**Search over thickness of a film with (11-20) faces for a wanted mean nearest-neighbour distance in HgZnTe2 (R3m)**

Runs with PBEsol in the unnamed code are to find the thickness of a film with (11-20) faces at which the mean nearest-neighbour distance of HgZnTe2 (R3m) is 2.6413 Å, within 0.0005 Å. The settings are limited to 4.4, 6.7, 8.9 and 11.1 Å.

The first setting, 11.1 Å, gives 2.6503 Å.

Since the first run already sat at an end of the range and came out too high, the search can only move the other way. 6.7 Å gives 2.6401 Å.

Target bracketed by 6.7 Å and 11.1 Å. Run at 8.9 Å, between them: 2.6414 Å.

This lies within tolerance. No further runs are needed.